## TaNb3N4 (R-3m): adjusting pressure to reach a chosen density

We determine the pressure for which the density of TaNb3N4 (R-3m) equals 10.083 g/cm³ within 0.007 g/cm³, and we do so by running r2SCAN calculations in the unnamed code. Only the settings 0, 1.5, 3 and 4.5 GPa are open to us for calculations.

At 0 GPa, our first run yields 9.991 g/cm³. So far the result is too low. We know that pressure raises the density. This points to 1.5 GPa, which yields 10.037 g/cm³. A linear estimate from the last two points puts the target at about 3.0 GPa. The closest setting available is 3 GPa, and it yields 10.082 g/cm³. The search stops here, with three runs in total, because this value matches 10.083 g/cm³ closely enough.

Here are all the runs described above, listed from first to last:

| pressure (GPa) | density (g/cm³) |
|---|---|
| 0 | 9.991 |
| 1.5 | 10.037 |
| 3 | 10.082 |